The question was which of 13 crystals with the Heusler structure had a maximum atomic spin moment of 3.276 μB, within 0.100 μB. I calculated the maximum atomic spin moment for one candidate at a time with PBEsol in FLEUR. The table below lists the density of states near the Fermi level of each candidate, taken from earlier calculations.

```
candidate	DOS within 0.2 eV of the Fermi level (states/eV per atom)
VCo2Sn	1.2
MnRu2Sn	0.7
MnGaRh2	0.6
FePd2Ir	1.4
MnCoSn2	1.5
MnGaNi2	0.7
InCo2Ge	0.4
Co2NiSn	1.4
LiMnPd2	0.3
TiMnRh2	0.3
FeRu2Sn	0.6
MnInNi2	0.7
MnCuPd2	0.3
```

Earlier results for crystals with the Heusler structure showed that those with a higher density of states near the Fermi level mostly had a smaller maximum atomic spin moment, so I used that to guide the choice. The first candidate was MnRu2Sn, and its maximum atomic spin moment came out as 3.088 μB. Too low, so I moved to a lower density of states near the Fermi level and tried MnGaRh2, whose density of states near the Fermi level is 0.6 states/eV per atom. The result was 3.336 μB. Since that was close enough to 3.276 μB, this crystal was the one sought.